We look among 8 crystals that contain zinc for one with a formation energy of -0.87 eV/atom, within 0.06 eV/atom. The formation energy is calculated with MS1 in VASP 6.6.1, one candidate after another.

The table below gives the mean atomic mass of each candidate, which is known beforehand.

| candidate | mean atomic mass (u) |
|---|---|
| MgZn3Se4 (P3m1) | 67.04 |
| SrZnO2 (Cmcm) | 46.25 |
| TiZnN2 (I-42d) | 35.32 |
| ZnCd3S4 (I-42m) | 66.36 |
| Zn2Be3CdTe3Se3 (P31m) | 74.16 |
| BaSrZn2O4 (Amm2) | 52.46 |
| BaZnO2 (Cmcm) | 58.68 |
| MgZn3S4 (P3m1) | 43.59 |

Earlier results for crystals that contain zinc show that those with a higher mean atomic mass mostly have a higher formation energy. We use this to guide the choice among the candidates.

We begin with Zn2Be3CdTe3Se3, whose formation energy comes out at -0.57 eV/atom. To bring the value down, the next candidate is MgZn3Se4, with a lower mean atomic mass, namely 67.04 u. Its result is -0.84 eV/atom. This value lies within the tolerance of the target, so this crystal is the one we were looking for.